### Search over biaxial strain in the (0001) plane for a target volume per atom in Ge3Bi2O9 (P6_3/m)

The question for this part of the work was at what biaxial strain in the (0001) plane the volume per atom of Ge3Bi2O9 (P6_3/m) comes to 14.945 Å³, within 0.010 Å³. We answered it with PBEsol calculations in VASP. The set of settings we were able to run comprises 0, +0.5, +1 and +1.5 % and nothing else.

The first run, at +1 %, gave 15.037 Å³. The value obtained so far was too high, and since stretching a crystal usually gives it more volume, the search moved to 0 %, which gave 14.853 Å³. From a linear estimate based on the last two runs we expected the target at about +0.50 %, so we ran at +0.5 %, the closest setting available, and obtained 14.944 Å³. That is close enough to the target of 14.945 Å³, and no further runs were needed.

For reference, every run mentioned above is collected in the following table in the order it was carried out.

```
strain (%),volume per atom (Å³)
1,15.037
0,14.853
0.5,14.944
```